Screening crystals that contain gallium by band gap

The task is to find, among 10 crystals that contain gallium, a crystal whose band gap is 0.18 eV within 0.04 eV. Each candidate is calculated in turn with PBE+SOC, using SIESTA 5.4.2. The geometries are those obtained by relaxing each crystal with PBEsol. Known values of the mean atomic mass for the candidates are listed here.

```
candidate,structure,mean atomic mass (u)
Ga2InAsN2,P3m1,59.53
Ga2InSb3,I-4m2,103.26
Al2GaIn2N5,R3m,42.34
GaInSb2,P-4m2,107.02
Ga3SbAs3P,Pm,73.33
YAlGaInN4,Cm,44.56
AlGa3As3P,Pm,61.49
Ga3InAs3P,Pm,72.47
GaTlTeSe,Cm,120.17
Ga5InSb3P3,Pm,76.80
```

Earlier results hold a useful trend for crystals that contain gallium. Their band gaps mostly fall as their mean atomic masses rise, so a higher mean atomic mass points to a smaller band gap, and this guides the choice.

First comes Ga3InAs3P, whose band gap is 0.27 eV.

Too high, so we move to a higher mean atomic mass. For Ga5InSb3P3, with 76.80 u, the result is 0.20 eV.

This crystal is the one sought, and the search ends.